Among 10 crystals of four elements, I look for one whose volume per atom is 9.9 Å³ within 0.5 Å³. Each candidate gets its own rev-vdW-DF2 calculation in VASP. Below, each candidate is listed with its mean atomic mass, which I already have.

| candidate | structure | mean atomic mass (u) |
|---|---|---|
| MnGeSeS | Pm | 60 |
| Nb4Ge3Pb4C5 | P3m1 | 92 |
| Ni2As3P2F3 | Cm | 46 |
| Ta3WSe7S | P3m1 | 109 |
| Ti3WSe7S | P3m1 | 76 |
| AlGaSbAs | Pmm2 | 73 |
| Ge2BiSb3Te8 | R3m | 124 |
| NaAgB2C2 | P-3m1 | 29 |
| Mg2CdSnO4 | Pm | 43 |
| VMo3Te7S | P3m1 | 105 |

For crystals of four elements, earlier results link a higher mean atomic mass to a larger volume per atom in most cases. I pick candidates with this in mind. The first candidate is Ge2BiSb3Te8, with a volume per atom of 31.5 Å³. Above the target. A crystal with a lower mean atomic mass comes next, NaAgB2C2 with 29 u, giving 9.8 Å³. The result lies within the tolerance, so this crystal is the one sought.